Among 10 crystals that contain fluorine, which one has a minimum direct gap of 3.06 eV (within 0.08 eV)? We compute candidates singly with rSCAN in GPAW 26.7.0. Before these calculations, r2SCAN relaxes the crystal structures. The candidates and their known mean atomic masses:

| candidate | structure | mean atomic mass (u) |
|---|---|---|
| PbF3 | Fm-3m | 66.0 |
| ZnF2 | rutile | 34.5 |
| SnF3 | Fm-3m | 43.9 |
| TiZnF6 | R-3 | 28.4 |
| KSrCO3F | P-6m2 | 29.4 |
| ZnF2 | fluorite | 34.5 |
| InF3 | R-3c | 43.0 |
| GeF3 | Fm-3m | 32.4 |
| CsRbPdBr5F | Imm2 | 82.6 |
| AlF3 | R-3c | 21.0 |

Earlier results for crystals that contain fluorine show that those with a higher mean atomic mass mostly have a smaller minimum direct gap. We use this to guide the choice.

The first candidate is GeF3, and its minimum direct gap comes out as 4.84 eV.

The value lies above the target, so the next candidate has a higher mean atomic mass: SnF3 at 43.9 u, giving 3.91 eV.

Too high, so we turn to a higher mean atomic mass and pick PbF3 (66.0 u). The result is 3.03 eV.

The result satisfies the target 3.06 eV, so the search ends here. It takes three runs.